Which of 8 crystals that contain oxygen has an elastic constant C12 of 25 GPa, to within 4 GPa? To find out, the elastic constant C12 is calculated for one candidate at a time with optB86b-vdW in VASP. The table that follows sets out the mean nearest-neighbour distance for each candidate, taken from earlier calculations.

| candidate | mean nearest-neighbour distance (Å) |
|---|---|
| MgO (wurtzite) | 1.98 |
| Ca3SnO (Pm-3m) | 2.60 |
| Sr3SnO (Pm-3m) | 2.77 |
| BaSnO3 (cubic perovskite) | 2.25 |
| ZnO (rock salt) | 2.15 |
| CoO (rock salt) | 2.09 |
| ZnO (wurtzite) | 1.99 |
| MgO (rock salt) | 2.11 |

Earlier results for crystals that contain oxygen show that those with a larger mean nearest-neighbour distance mostly have a lower elastic constant C12, which helps to guide the choice.

We start with MgO (rock salt), which gives 89 GPa. Too high, so we turn to a larger mean nearest-neighbour distance, choosing Ca3SnO (2.60 Å), which gives 30 GPa. That is too high, so the next candidate should have a larger mean nearest-neighbour distance: Sr3SnO, with 2.77 Å. It gives 24 GPa. This crystal is the one the search set out to find.